### The gap between filled and empty levels across ruthenium-doped crystals and the search for a target value

The task is to find, among 9 ruthenium-doped crystals, a crystal whose gap between filled and empty levels is 0.936 eV within 0.050 eV. The calculations use r2SCAN in the unnamed code. They are done one candidate at a time. The following table lists the distance to the site's neighbours of the candidates. All values come from earlier calculations.

\begin{tabular}{lrrr}
\hline
candidate & crystal structure & defect & mean distance to neighbours (Å) \\
\hline
LiNbO3 & R-3 & Ru-doped, cell of 40 atoms & 1.9670 \\
CuSbS2 & Pnma & Ru-doped, cell of 32 atoms & 2.3621 \\
InCuSe2 & I-42d & Ru-doped, cell of 32 atoms & 2.4246 \\
KNbO3 & Amm2 & Ru-doped, cell of 40 atoms & 1.9782 \\
WMoO4 & – & Ru-doped, sheet, cell of 36 atoms & 2.1917 \\
InAs & zinc blende & Ru-doped, cell of 32 atoms & 2.3800 \\
Al2O3 & R-3c & Ru-doped, cell of 70 atoms & 2.0281 \\
Al6Sb3AsP2 & Pmm2 & Ru-doped, cell of 48 atoms & 2.5540 \\
YTaO4 & P2/c & Ru-doped, cell of 24 atoms & 1.9776 \\
\hline
\end{tabular}

For ruthenium-doped crystals, distance to the site's neighbours and gap between filled and empty levels tend to move in opposite directions. A larger distance to the site's neighbours mostly means a smaller gap between filled and empty levels. This trend steers the search. We calculate Ru-doped InAs first. Its gap between filled and empty levels is 0.000 eV. We are below the target. We pick a crystal with a smaller distance to the site's neighbours. That is Ru-doped KNbO3, with 1.9782 Å, and it gives 1.309 eV. Linear estimate from the last two results: distance to the site's neighbours about 2.0927 Å. Closest remaining candidate Ru-doped Al2O3 (2.0281 Å) gives 0.921 eV. That crystal meets the target of 0.936 eV. The search ends after three runs.